Which of 11 films that contain caesium has an ionisation energy of 5.464 eV, within 0.100 eV? The ionisation energy is calculated with PBEsol in SIESTA 5.4.2, one candidate at a time. Earlier calculations give the following values of band gap for the candidates.

| candidate | crystal structure | film | band gap (eV) |
|---|---|---|---|
| Cs2PtBr6(110) | Fm-3m | 15.0 Å | 1.2 |
| Cs2PtH2Br4(110) | – | 8 Å, H at the surface | 2.4 |
| Cs2TeCl6(111) | Fm-3m | 12.0 Å | 2.5 |
| Cs2SnBrCl5(100) | I4mm | 3.7 Å | 2.8 |
| CsReO4(001) | I4_1/amd | 11.0 Å | 4.1 |
| CsAsF6(11-20) | R-3 | 3.7 Å | 5.0 |
| CsNbF6(11-20) | R-3 | 12.0 Å | 5.3 |
| Cs2SnI4Br2(110) | Imm2 | 19.8 Å | 0.4 |
| Cs2NaScI6(110) | Fm-3m | 8.4 Å | 2.4 |
| CsClO4(001) | F-43m | 16.2 Å | 5.3 |
| CsSO2F(010) | Pnma | 9.5 Å | 3.7 |

To choose among the candidates, we use what earlier results show for films that contain caesium: a larger band gap mostly comes with a higher ionisation energy.

For Cs2TeCl6(111), the first candidate, the result is 6.177 eV. Too high, so a smaller band gap is wanted next. Cs2PtBr6(110), with 1.2 eV, gives 6.073 eV. Above the target. Next is Cs2SnI4Br2(110), with a band gap of 0.4 eV, which is smaller. The calculation gives 5.441 eV. After three runs, Cs2SnI4Br2(110) meets the target of 5.464 eV with 5.441 eV.